Among 11 crystals of space group Pm that contain sulfur, one with a minimum direct gap of 1.079 eV, within 0.030 eV, was sought. The minimum direct gap was calculated for one candidate at a time with GPAW at the LDA level. All structures had been relaxed previously, using rev-vdW-DF2. For all candidates, the mean atomic mass was known beforehand. The values are given below.

| candidate | mean atomic mass (u) |
|---|---|
| Ge8Te2Se3S3 | 73.08 |
| Pb4TeSe2S | 143.30 |
| Ge3PbSe3S | 86.76 |
| Mo4Te6SeS | 105.04 |
| Sn8Te2Se3S3 | 96.12 |
| Ge8Se7S | 72.87 |
| Pb8Te2Se3S3 | 140.37 |
| Ge7SnSe6S2 | 72.82 |
| Ge8Te2Se5S | 78.95 |
| Ge2Sn2TeSe2S | 87.54 |
| Ag2C2SN2O | 39.48 |

Earlier results for crystals of space group Pm that contain sulfur show that those with a higher mean atomic mass mostly have a smaller minimum direct gap. This is used to guide the choice of candidates.

1. For Ge8Te2Se3S3, calculated first, the result was 0.323 eV.
2. Since the last result was too low, a candidate with a lower mean atomic mass was taken. For Ag2C2SN2O (39.48 u), 2.235 eV was obtained.
3. A result above the target was obtained, so Ge8Se7S was selected, having a higher mean atomic mass of 72.87 u. The calculation gave 0.631 eV.
4. A linear estimate from the last two results indicated a mean atomic mass of about 63.54 u. The nearest remaining candidate, Ge7SnSe6S2 (72.82 u), yielded 0.801 eV.

The search was ended without a match. From the results obtained so far and the rule by which the search was guided, the mean atomic mass of the wanted crystal is expected to lie between 39.48 u and 72.82 u, but none of the untried candidates falls in that interval. The closest result was obtained for Ge7SnSe6S2, with 0.801 eV.